### Finding a crystal with a given surface energy among films with (111) faces

Calculations with PET-OMat-S in UPET were used to find, among 10 films with (111) faces, one whose surface energy is 1.59 J/m², within 0.08 J/m². One candidate was calculated at a time. For each candidate the mean nearest-neighbour distance was known beforehand from earlier calculations, as shown in the following table.

```
candidate     crystal structure    film  mean nearest-neighbour distance (Å)
NiSi2(111)             fluorite  12.6 Å                               2.3290
La3Sn(111)           Cu3Au type  11.7 Å                               3.4442
Al3Cu(111)           Cu3Au type   9.1 Å                               2.6888
Co(111)                     fcc   4.1 Å                               2.4002
Cs2ZrI6(111)              Fm-3m  20.0 Å                               3.1673
MgAg3(111)           Cu3Au type   9.4 Å                               2.9065
Cu3Pd(111)           Cu3Au type   8.6 Å                               2.5919
Co3Mo(111)           Cu3Au type   4.1 Å                               2.3922
Rb2S(111)          antifluorite   4.5 Å                               3.3986
Au(111)                     fcc  11.8 Å                               2.9295
```

Among films with (111) faces, earlier results indicate that the surface energy is mostly lower where the mean nearest-neighbour distance is larger. This served as a guide in the search.

First, Rb2S(111) was calculated, with a result of 0.15 J/m². To bring the result up, Cu3Pd(111) was taken next, as its mean nearest-neighbour distance of 2.5919 Å is smaller. It gave 1.38 J/m². A straight line through the last two results puts the target at a mean nearest-neighbour distance of about 2.4542 Å. Of the candidates left, Co(111) comes nearest (2.4002 Å), and it gave 2.03 J/m². No crystal meeting the criteria was identified in three runs. A mean nearest-neighbour distance in the range 2.4002 Å to 2.5919 Å is indicated by the results and by the rule used for the search, but no candidate that has not yet been tried lies in that range. The best result, 1.38 J/m², was obtained for Cu3Pd(111).